### The band gap of NaTaO3 (cubic perovskite) as a function of share of Ta replaced by Nb

The aim is the share of Ta replaced by Nb that brings the band gap of NaTaO3 (cubic perovskite) to 1.866 eV within 0.030 eV. The calculations use LDA in Quantum ESPRESSO. Calculations are available only at 0, 25, 50, 75 and 100 %.

At 75 %, the first calculation yields 1.786 eV.
The result lies below the target. To establish the direction, a second run at 25 % is needed, and it gives 2.088 eV.
With the target bracketed by 25 % and 75 %, the next calculation is at 50 %, yielding 1.926 eV.
Between 50 % and 75 %, two adjacent settings, the result passes through 1.866 eV without either run falling within the tolerance. The search thus ends without a match. The nearest result, 1.926 eV, belongs to 50 %, and interpolation places the target at about 61 %.